A target band gap among crystals of four elements

We want a crystal among 11 crystals of four elements whose band gap is 1.8 eV to within 0.1 eV. Each candidate is calculated separately with PBEsol in VASP. Each candidate's formation energy is already available from earlier calculations, as shown here.

```
candidate,structure,formation energy (eV/atom)
Y2AlIn3N6,Cm,-0.6880
Al7Co4CuRh2,Amm2,-0.6810
Mg4AsBr4Cl,P-6,-1.3027
GaCuTeS,R3m,-0.3449
VMnInB2,C2/m,-0.3148
SnGeSiC,Pmm2,0.4091
LaCrTeO6,P-31c,-2.1734
Ge2Sn2TeSe3,P4/mmm,-0.2520
AlGaCu2O4,Pnnm,-1.7740
YSc2Cu3O6,C2/m,-2.4301
Cs2InAgF6,Fm-3m,-2.3768
```

In earlier results on crystals of four elements, the band gap was mostly smaller for those with a higher formation energy. This trend guides the choice. Ge2Sn2TeSe3 is calculated first and gives 0.0 eV. The value is too low. Moving to a lower formation energy, we take LaCrTeO6, whose formation energy is -2.1734 eV/atom, and obtain 1.0 eV. To raise the value, the next choice has a lower formation energy: YSc2Cu3O6, with -2.4301 eV/atom, giving 2.3 eV. A straight line through the last two results puts the target at a formation energy of about -2.3314 eV/atom. Of the remaining candidates, Cs2InAgF6 comes nearest (-2.3768 eV/atom) and gives 1.9 eV. Cs2InAgF6 meets the target with 1.9 eV, after four runs.